**Searching crystals of four elements for a target formation energy**

Goal: find among 13 crystals of four elements one with a formation energy of -0.63 eV/atom within 0.10 eV/atom. Candidates are calculated one after another using PBEsol in VASP. Already available for all candidates: the mean atomic mass.

| candidate | structure | mean atomic mass (u) |
|---|---|---|
| MnNiSeS | R3m | 56 |
| Ti2NiCN2 | P3m1 | 32 |
| AlIn2Sb2As | I-4m2 | 96 |
| Zn5PbSe3S3 | Cm | 72 |
| FeCo4W3P4 | Pm | 81 |
| TiRuCN | Cm | 44 |
| La2CrNiO6 | R-3 | 48 |
| La6InHgC2 | P4/mmm | 117 |
| TiTaNb2O8 | Pm | 45 |
| VMnSbAs | P3m1 | 76 |
| Cd4SiSnO8 | F-43m | 52 |
| Si4Ge3Pb2C3 | P3m1 | 65 |
| Sc2AlGaN4 | Cm | 30 |

Earlier results for crystals of four elements show a trend. Those with a higher mean atomic mass mostly have a higher formation energy. This guides the choice of the next candidate. La2CrNiO6 is calculated first. It gives -2.59 eV/atom. The result is below the target. AlIn2Sb2As has a higher mean atomic mass (96 u) and is tried next. It gives -0.11 eV/atom. Linear estimate: mean atomic mass about 86 u. Closest left: FeCo4W3P4, at 81 u. Value: -0.56 eV/atom. The target was -0.63 eV/atom. This crystal meets it. No further candidates are needed.